Tuning the mean nearest-neighbour distance of Ga2O3 (R-3c) by share of Ga replaced by Al

For Ga2O3 (R-3c) we search for the share of Ga replaced by Al that gives a mean nearest-neighbour distance of 1.917 Å within 0.003 Å. Each run is an LDA calculation in VASP. The setup allows runs at 0, 25, 50, 75 and 100 % and at nothing in between.

At 100 % the result is 1.849 Å. The first run sat at one end of the available range and came out too low, so only settings on one side remain. The next run uses 75 % and gives 1.859 Å. We moved in the right direction, just not far enough. The next run is at 50 %, further on, and gives 1.871 Å. Since the last step fell short, the next setting is 0 %, beyond it. It yields 1.916 Å. The result lies within the tolerance, and we stop the search at this point.